Target: a mean nearest-neighbour distance of 2.5511 Å for InAgSe2 (I-42d), within 0.0040 Å. Variable: share of Se replaced by S. Method: PBE in VASP. For this search, runs are limited to 0, 25, 50, 75 and 100 %.

At 75 %, the first calculation yields 2.5398 Å. The result falls short of the target, and one run gives no direction. The second run, at 25 %, yields 2.5752 Å.

The last two runs define a straight line that meets the target at about 59 %. At 50 %, the nearest setting available, the result is 2.5614 Å. Final state of the search: no setting within the tolerance. The results for the neighbouring settings 50 % and 75 % enclose 2.5511 Å. Of the two, 50 % comes closest, at 2.5614 Å. The straight-line estimate for reaching the target is about 62 %.